# Matching a target density in Li3N (P6/mmm) through the share of N replaced by P

To find the share of N replaced by P at which the density of Li3N (P6/mmm) comes to 1.30 g/cm³ (within 0.02 g/cm³), I ran PBEsol calculations in VASP 6.6.1. As for the grid, it covers 0, 33.3, 66.7 and 100 % and nothing in between, since no other settings could be run.

First try: 0 %, which gives 1.33 g/cm³. With the first run at the end of the range already too high, the search could only move one way. Running 66.7 % gave 1.18 g/cm³. At 33.3 %, between 0 % and 66.7 %, where the target must lie, the result is 1.25 g/cm³. Since 0 % and 33.3 % are adjacent settings and their results straddle 1.30 g/cm³ without either landing within tolerance, there is nothing more to try. The nearest is 0 %, giving 1.33 g/cm³. Drawing a straight line between the two gives about 12 %.